For W2MoSi6 (C222), the biaxial strain in the (100) plane was sought at which the mean nearest-neighbour distance equals 2.533 Å to within 0.005 Å, using the unnamed plane-wave code with PBEsol. The runs are restricted to the settings -2.4, -1.2, 0, +1.2 and +2.4 %.

The search was started at 0 %, where a value of 2.555 Å was obtained.

It is known that stretching a crystal usually moves its atoms apart. Because the current value is too high, -2.4 % was chosen next, and it yielded 2.506 Å.

A straight line through the last two runs reaches the target at about -1.1 %. The nearest available setting, -1.2 %, gave 2.532 Å.

With this result inside the tolerance, the search was concluded after three runs.

All runs described above are listed in the following table in the order in which they were carried out.

```
strain (%)  mean nearest-neighbour distance (Å)
0                                         2.555
-2.4                                      2.506
-1.2                                      2.532
```